The goal is a volume per atom of 22.088 Å³ for NaMgAs (P4/nmm), within 0.040 Å³. We change the biaxial strain in the (001) plane and calculate the volume per atom with r2SCAN+rVV10, using VASP 6.6.1. The available settings are -2.25, -1.5, -0.75 and 0 %. No other values can be used.

We start at 0 %. The result is 22.590 Å³. The current value is too high. Because stretching a crystal usually gives it more volume, the next setting is -0.75 %. This run gives 22.341 Å³.

A straight line through the last two runs reaches the target at about -1.51 %. The nearest available setting is -1.5 %. It gives 22.093 Å³. This is within the tolerance, so the search ends.